# Locating the biaxial strain in the (0001) plane that yields a desired band gap for WMoS4 (P-6m2)

At which biaxial strain in the (0001) plane does the band gap of WMoS4 (P-6m2) reach 0.74 eV, within 0.02 eV? We answer this with PBE+D3(BJ) calculations in VASP 6.6.1. Runs can be carried out only at -2.4, -1.2, 0, +1.2 and +2.4 %, with no intermediate settings.

We start at 0 % and obtain 0.82 eV.

With the result above the target and only one point available, a run at -1.2 % tests the direction. It returns 0.84 eV.

That step was in the wrong direction. A run on the opposite side, at +1.2 %, yields 0.75 eV.

This lies within the tolerance, and the search ends after three runs.